This search looked for a crystal among 8 crystals of space group R3m that contain tellurium with a Fermi velocity of 8.8 ×10⁵ m/s, within 0.1 ×10⁵ m/s. The Fermi velocity was computed one candidate at a time, with PBEsol in SIESTA 5.4.2.

From earlier calculations, the mean nearest-neighbour distance of every candidate was already known. These values are listed below.

| candidate | mean nearest-neighbour distance (Å) |
|---|---|
| CuBiTe2 | 2.7209 |
| InCuTeS | 2.4342 |
| InAgTeS | 2.7763 |
| LiBTe2 | 2.3379 |
| AuSbTe2 | 2.8977 |
| NiCuTeSe | 2.5268 |
| CrAgTe2 | 2.7163 |
| AlAgTeS | 2.6458 |

Among crystals of space group R3m that contain tellurium, a larger mean nearest-neighbour distance had mostly come with a higher Fermi velocity in earlier results, so this trend was followed when picking candidates.

The first candidate was CuBiTe2, with a calculated Fermi velocity of 4.0 ×10⁵ m/s.

To bring the value up, a candidate with a larger mean nearest-neighbour distance was needed. The choice was AuSbTe2, at 2.8977 Å, and its result was 8.8 ×10⁵ m/s.

This crystal was therefore the one sought, found after two runs.